### Tuning the volume per atom of ScAlN2 (R3m) by pressure

The goal is a volume per atom of 11.60 Å³ for ScAlN2 (R3m), within 0.05 Å³. We vary the pressure and calculate with PET-OMat-S in UPET 0.3.1. Calculations are available only at 0, 4, 8 and 16 GPa.

At 8 GPa, the result is 12.07 Å³. Because pressure lowers the volume per atom, a result that is too high points to 16 GPa. That setting gives 11.59 Å³. This value is close enough to 11.60 Å³. The search is complete after two runs. An interpolation between the runs places exactly 11.60 Å³ at about 15.83 GPa.